## Finding the pressure that gives HfSn3O8 (I-42m) the wanted effective hole mass

At which pressure does the effective hole mass of HfSn3O8 (I-42m) come to 1.57 mₑ, within 0.01 mₑ? Calculations with r2SCAN in VASP 6.6.1 answer this. Keep in mind that calculations are possible at 0, 2.5, 5, 7.5 and 10 GPa only.

The first run, at 0 GPa, gives 1.59 mₑ.

Since the starting setting was an extreme one and its result came out too high, the search can only move in one direction. Trying 2.5 GPa gives 1.57 mₑ.

That is close enough to 1.57 mₑ to lie within the tolerance, so the search stops after two runs.